Finding the strain along [100] under uniaxial stress that gives CaHfAl2O6 (Imm2) a chosen effective hole mass

The aim is to find the strain along [100] under uniaxial stress giving CaHfAl2O6 (Imm2) an effective hole mass of 1.10 mₑ, accurate to 0.01 mₑ. Each run is an LDA calculation in GPAW 26.7.0. Structures were not relaxed in these runs but taken from a prior relaxation with PBEsol. Any answer must be taken from the settings that can actually be run, which are -1.2, 0, +1.2 and +2.4 %.

At 0 %, the first value obtained is 1.14 mₑ. Too high, then, and with one run there is no telling which direction helps. A run at +2.4 % follows and yields 1.25 mₑ. Drawing a straight line through the last two results puts the target at roughly -0.9 %. We therefore run at -1.2 %, the closest setting available, and get 1.10 mₑ. The result lies within the tolerance, which ends the search after three runs.